At which biaxial strain in the (100) plane does the in-plane stress of WMoO6 (I4/mmm) come to −2.9 GPa, within 0.6 GPa? We answer this with SevenNet-l3i5 calculations in SevenNet. Only the settings -1.5, -0.75, +0.75 and +1.5 % are available for runs.

The first run, at +1.5 %, gives 5.3 GPa. The value so far is too high. Since more stretching needs more tensile stress, the next run used +0.75 %, which gave 2.7 GPa. A straight line through the last two runs reaches the target at about −0.87 %. The nearest available setting, −0.75 %, gives −3.0 GPa. This is close enough to the target, and the search ends after three runs.